The task is to find, among 11 crystals of space group R-3m that contain selenium, one whose density is 8.4 g/cm³ within 0.1 g/cm³. The density comes from PBEsol calculations in VASP 6.6.1, run for one candidate at a time. Every candidate has a known mean atomic mass, shown in the following table.

```
candidate	mean atomic mass (u)
SnPb4Se5	134
PtSn3Se2S6	75
Mo4Se3	89
Sn5Te3Se2	113
Pb5Te2Se3	153
NaInSe2	74
Li3AgSe2	48
Sn2SeO3	61
LiInSe2	70
Gd2SeS	106
Sb2Se3	96
```

In earlier results for crystals of space group R-3m that contain selenium, the mean atomic mass and the density mostly rise together. A higher mean atomic mass therefore points to a higher density, and that guides the choice.

Starting with Sn5Te3Se2, the calculated density is 6.5 g/cm³. The last result lies below the target. Going to a higher mean atomic mass, the choice is Pb5Te2Se3 with 153 u, giving 8.4 g/cm³. That result is within the tolerance of the target, so this is the crystal the search was after.